For CoPd (R-3m), which pressure gives a mean nearest-neighbour distance of 2.583 Å, within 0.001 Å? Each run is a PBEsol calculation in SIESTA. The set of possible settings is fixed. It consists of 0, 1.5, 3, 4.5 and 6 GPa.

The first run is at 0 GPa. It gives 2.606 Å. Because pressure usually brings the atoms closer together and the current value is too high, the next setting to try is 1.5 GPa. This yields 2.600 Å. A straight line through the last two runs reaches the target at about 5.8 GPa. The nearest available setting is 6 GPa. It gives 2.583 Å. The target was 2.583 Å. This result is within the tolerance, so the search ends.